# Finding the biaxial strain in the (10-10) plane at which CrSb (NiAs type) reaches a target Fermi velocity

At which biaxial strain in the (10-10) plane does the Fermi velocity of CrSb (NiAs type) reach 4.950 ×10⁵ m/s, within 0.003 ×10⁵ m/s? I answer this with WC calculations in SIESTA. I used structures that had already been relaxed with PBEsol. The settings I can compute are limited to 0, +1.2, +2.4 and +3.6 %.

Starting at 0 %, I get 4.960 ×10⁵ m/s. My first run used the setting at one end of the range, and its result came out too high. That leaves only settings on one side, so I ran +1.2 % next, which gives 4.952 ×10⁵ m/s. The value is close enough to 4.950 ×10⁵ m/s, so I end the search after two runs.